Suppose we need the density of LiCl (rock salt) to be 2.6 g/cm³, to within 0.1 g/cm³. At which share of Cl replaced by Br does that happen? Calculations with PET-OMat-S+D3(BJ) in UPET 0.3.1 can tell us. Keep in mind that runs can only be done at the following settings: 0, 25, 50, 75 and 100 %.

As a first run, we take 100 %. This gives 3.7 g/cm³. Because we started at an extreme setting and the result was too high, there is only one direction left to go. Next comes 75 %, which gives 3.4 g/cm³. Using a straight line through the two latest results, the estimate is about 8 %. The closest setting we can use is 0 %, and it yields 2.2 g/cm³. Next, we draw a straight line through the last two points. It meets the target near 25 %, so we run at 25 %, the closest setting, and get 2.6 g/cm³. This result is close enough to the target of 2.6 g/cm³, and the search stops here after four runs.